This search looks for the strain along [001] under uniaxial stress that brings the maximum atomic spin moment of VO2 (rutile) to 0.70 μB. A deviation of up to 0.04 μB is accepted. All runs use LDA in SIESTA 5.4.2. Calculations could be carried out at -2, -1, 0, +1 and +2 % and at no other settings.

A first calculation at −1 % returns 0.58 μB. This is too low. One run does not show which direction to go, so a second run is made at −2 %. It gives 0.00 μB. Reversing direction, we run at 0 %. It returns 0.72 μB. This is close enough to the target value of 0.70 μB. The search therefore ends. By interpolation, the setting for exactly 0.70 μB is about −0.14 %.

For reference, every run from this screening is given below. The rows follow the order of execution.

| strain (%) | max. spin moment of an atom (μB) |
|---|---|
| −1 | 0.58 |
| −2 | 0.00 |
| 0 | 0.72 |